This page tracks a search among 12 crystals of the CdI2 type. The goal is an elastic constant C11 of 173.68 GPa, give or take 4.00 GPa. Candidates are calculated one by one with vdW-DF-cx in SIESTA. The mean nearest-neighbour distance of every candidate is already known from earlier calculations. Here they are.

| candidate | mean nearest-neighbour distance (Å) |
|---|---|
| ZrSe2 | 2.688 |
| MgCl2 | 2.530 |
| ZrS2 | 2.558 |
| PtSe2 | 2.546 |
| GeSe2 | 2.607 |
| MgI2 | 2.945 |
| HfS2 | 2.542 |
| SnSe2 | 2.761 |
| HfTe2 | 2.883 |
| NbS2 | 2.475 |
| PtTe2 | 2.732 |
| HfSe2 | 2.667 |

Earlier results for crystals of the CdI2 type show a trend. Those with a larger mean nearest-neighbour distance mostly have a lower elastic constant C11. We use this to guide the choice. We start with SnSe2. The result is 99.91 GPa. Too low. We move to a smaller mean nearest-neighbour distance and try NbS2 (2.475 Å). The result is 173.29 GPa. The result is close enough to the target. So this crystal is the one we wanted.